Choosing the pressure for a target density in LuAuGe (P6_3mc)

The task is to find the pressure at which the density of LuAuGe (P6_3mc) reaches 13.50 g/cm³, within 0.06 g/cm³. We answer this with PBEsol calculations in VASP. You can pick from 0, 4, 8 and 12 GPa, and no other settings are possible for the runs.

At 0 GPa, our first calculation gives 12.64 g/cm³. A value that is too low has to be corrected, and because pressure raises the density, the correction means going to 4 GPa. That run gives 13.09 g/cm³.

From the last two runs, a linear estimate puts the target at roughly 7.6 GPa. We run at 8 GPa, as close as we can get, and obtain 13.49 g/cm³. That is close enough to 13.50 g/cm³, and the search ends after three runs.

The table below lists every run described above, in the order in which it was made.

<table>
<tr><th>pressure (GPa)</th><th>density (g/cm³)</th></tr>
<tr><td>0</td><td>12.64</td></tr>
<tr><td>4</td><td>13.09</td></tr>
<tr><td>8</td><td>13.49</td></tr>
</table>